# Determination of the pressure yielding a specified mean nearest-neighbour distance for Mg3Sb2 (P-3m1)

The question is at which pressure the mean nearest-neighbour distance of Mg3Sb2 (P-3m1) comes to 2.83 Å, within 0.01 Å. It was answered by calculations with PBE+D4 using CP2K. Results can be obtained at 0, 2, 3 and 4 GPa, and at no other settings.

A first run was made at 2 GPa and gave 2.86 Å.

Because pressure usually brings the atoms closer together, a value that is too high indicates on which side the next setting should lie. Accordingly, 4 GPa was tried, with a result of 2.83 Å. With this, the target was reached to within the tolerance after two runs in total.